# The effective hole mass of crystals of space group P2_1/c that contain oxygen and the search for a target value

Which of 9 crystals of space group P2_1/c that contain oxygen has an effective hole mass of 2.39 mₑ, within 0.04 mₑ? To answer this, candidates are calculated one after another with LDA in VASP. The band gap of each candidate is known from earlier calculations and is listed in the table below.

| candidate | band gap (eV) |
|---|---|
| SrLa2HfO6 | 4.4 |
| SiSe2O6 | 4.2 |
| WAs2O7 | 2.6 |
| CaLa2HfO6 | 4.4 |
| SiS2O6 | 5.2 |
| Ca2ZnWO6 | 3.0 |
| ZrHfO4 | 3.7 |
| LaTaO4 | 3.4 |
| SiTe2O6 | 3.4 |

The next candidate was chosen using a trend from earlier results for crystals of space group P2_1/c that contain oxygen: a larger band gap mostly goes with a larger effective hole mass.

SiTe2O6 is calculated first, with a result of 1.57 mₑ. The result is below the target, so we choose a crystal with a larger band gap, namely SrLa2HfO6 (4.4 eV). It gives 2.02 mₑ. A straight line through the last two results puts the target at a band gap of about 5.2 eV. Of the remaining candidates, SiS2O6 comes nearest (5.2 eV), and it gives 2.38 mₑ. This crystal meets the target within the tolerance, which ended the search after three runs.